We want to find, among 8 crystals of space group Amm2, a crystal whose mean nearest-neighbour distance is 1.958 Å, allowing 0.020 Å. The mean nearest-neighbour distance is calculated for one candidate after another with PBE in VASP.

The following table shows the mean atomic mass, which is known for every candidate.

| candidate | mean atomic mass (u) |
|---|---|
| Ba2NbInO6 | 57.84 |
| NaLaRu2O6 | 46.00 |
| CaMn5Ir2 | 87.40 |
| ZrSi3Ge4 | 58.25 |
| Hf3VO8 | 59.53 |
| Fe5CoB6 | 33.58 |
| Cu3TeC | 66.05 |
| Ca2ScTaO6 | 40.21 |

We are guided by earlier results for crystals of space group Amm2, in which those with a higher mean atomic mass mostly show a larger mean nearest-neighbour distance.

For Ca2ScTaO6, the first candidate, the mean nearest-neighbour distance is 2.037 Å.

The result exceeds the target. Next comes Fe5CoB6, with a lower mean atomic mass of 33.58 u, and it gives 1.969 Å.

The search is complete after two runs, since this crystal meets the requirement.